I have 12 crystals that contain niobium to choose from and want one with a formation energy of -0.383 eV/atom, within 0.040 eV/atom. The formation energy is calculated with PET-MAD-S 1.6 in UPET, candidate by candidate.

I start from the mean nearest-neighbour distance of each candidate, known from earlier calculations:

| candidate | structure | mean nearest-neighbour distance (Å) |
|---|---|---|
| TiNbAl4 | P2 | 2.708 |
| TaNbV2Si4 | Pmmm | 2.538 |
| NbWCN | P3m1 | 2.198 |
| TaNb7 | I4/mmm | 2.864 |
| Ta2NbW3C5 | P1 | 2.170 |
| HfTaNb2N4 | P-6m2 | 2.204 |
| HfNb2WN4 | P-6m2 | 2.181 |
| Ta3NbC4 | I4/mmm | 2.223 |
| NbMo3As4 | Pm | 2.535 |
| Nb2F | Fmmm | 2.074 |
| ZrNbCN | P3m1 | 2.255 |
| NbSe | NiAs type | 2.648 |

Within crystals that contain niobium, the earlier data show that a larger mean nearest-neighbour distance usually means a higher formation energy. This guides which crystal I look at next.

First I calculate Nb2F, which gives -1.171 eV/atom. Too low, so the next candidate should have a larger mean nearest-neighbour distance. I pick TaNbV2Si4, with 2.538 Å, which gives -0.239 eV/atom. If I draw a straight line through the last two results, the target falls at a mean nearest-neighbour distance of about 2.466 Å. The closest remaining candidate is NbMo3As4, at 2.535 Å, and it yields -0.383 eV/atom. NbMo3As4 meets the target with -0.383 eV/atom, after three runs.